At which biaxial strain in the (001) plane does the in-plane stress of LiMg14BiO16 (P4/mmm) come to -2.824 GPa, within 0.600 GPa? This was answered with PBEsol calculations in VASP 6.6.1. Runs were possible only at -2, -1, +1 and +2 %.

The search started at +2 %, which gave 5.307 GPa. It is known that more stretching needs more tensile stress. Because the current value was too high, -1 % was chosen next. It gave -3.232 GPa. The result fell inside the tolerance, so no further runs were made. The search took two runs.